Screening crystals that contain hafnium for a target effective hole mass

Which of 11 crystals that contain hafnium has an effective hole mass of 0.814 mₑ, within 0.020 mₑ? We calculated the effective hole mass with r2SCAN+D3(BJ) in GPAW 26.7.0, one candidate at a time.

The band gap of each candidate, known from earlier calculations, is listed in the following table.

| candidate | structure | band gap (eV) |
|---|---|---|
| Zr2HfSe6 | R-3 | 0.67 |
| Hf3Se5S | R3 | 0.89 |
| Hf2Se3S | P3m1 | 0.78 |
| HfS2 | P6_3mc | 1.44 |
| ZrHfS4 | P3m1 | 1.27 |
| ZrHf3Se3S5 | Pm | 0.92 |
| HfSn2S6 | C2/m | 1.04 |
| Hf2Se3S | P-3m1 | 0.86 |
| HfSn2S6 | P-3m1 | 1.49 |
| HfPtS4 | P2/m | 0.96 |
| ZrHfTiS6 | R3 | 0.79 |

The choice of candidates was guided by earlier results for crystals that contain hafnium, in which a larger band gap mostly goes with a larger effective hole mass.

The search started with HfSn2S6 (C2/m), whose effective hole mass comes out as 0.752 mₑ. The value lies below the target. The next candidate, ZrHfS4, has a larger band gap of 1.27 eV and gives 0.816 mₑ. This agrees with the target of 0.814 mₑ within the tolerance, so this crystal is the one sought, identified after two runs.